Biaxial strain in the (11-20) plane needed for AlBP2 (P3m1) to reach a target strain normal to the plane

For AlBP2 (P3m1), the biaxial strain in the (11-20) plane was sought at which the strain normal to the plane equalled -0.443 % to within 0.050 %. All runs used PBE in VASP. No runs could be made outside the settings -1, -0.5, +0.5 and +1 %.

A first calculation at -1 % returned 0.498 %. The last result was too high. The next setting, -0.5 %, was chosen on the side indicated by the fact that a crystal that is stretched in a plane usually gets thinner across it. It gave 0.246 %. A linear estimate from the last two results put the target at about +0.87 %. The run was made at +1 %, the closest setting, and gave -0.427 %. The tolerance was met, and the search ended here.